**Setting the volume per atom of K2HfF6 (C2/c) by adjustment of biaxial strain in the (001) plane**

For K2HfF6 (C2/c), the biaxial strain in the (001) plane is varied until the calculated volume per atom equals 13.97 Å³ within 0.03 Å³. All runs use PBEsol in VASP. Only the following settings can be evaluated: -1, 0, +1 and +2 %.

A first calculation at 0 % yields 14.14 Å³.

The value so far is too high. Since stretching a crystal usually gives it more volume, the next run uses -1 %, which gives 13.96 Å³.

This meets the tolerance, and the search is complete after two runs.

If interpolated between the runs, exactly 13.97 Å³ would correspond to approximately -0.94 %.